Target: Fermi velocity equal to 4.9 ×10⁵ m/s within 0.1 ×10⁵ m/s, among 8 crystals of space group Imm2. Method LAK, code VASP, one candidate per run. Geometries come from an earlier relaxation with PBE.

The table lists the candidates and their mean atomic mass, which is known in advance.

\begin{tabular}{lr}
\hline
candidate & mean atomic mass (u) \\
\hline
TaMoN2 & 76.2 \\
TaWN2 & 98.2 \\
FePdPt & 119.1 \\
CrWN2 & 66.0 \\
AlWN2 & 59.7 \\
WMoN2 & 77.0 \\
VWN2 & 65.7 \\
FeNiPt & 103.2 \\
\hline
\end{tabular}

In crystals of space group Imm2, the mean atomic mass and Fermi velocity have mostly moved together in earlier results: a higher mean atomic mass, a higher Fermi velocity. That is used to pick the next candidate.

I started with AlWN2. Result: 4.3 ×10⁵ m/s. Since the value is too low, a higher mean atomic mass is needed. TaMoN2, with 76.2 u, gives 4.9 ×10⁵ m/s. This crystal meets the target within the tolerance. Total: two runs.